At what share of Hg replaced by Mg does CdHg3SeS3 (Amm2) have a band gap of 2.37 eV, within 0.10 eV? MS2 runs in VASP are used to find out. The available settings are 0, 33.3, 66.7 and 100 %, and nothing in between can be run.

Starting at 33.3 % yields 0.56 eV. That is too low. One run cannot show which way to go, so a second one follows at 100 %. It gives 2.44 eV. Close enough to 2.37 eV. The search stops after two runs. For exactly 2.37 eV, interpolation between runs gives about 97.5 %.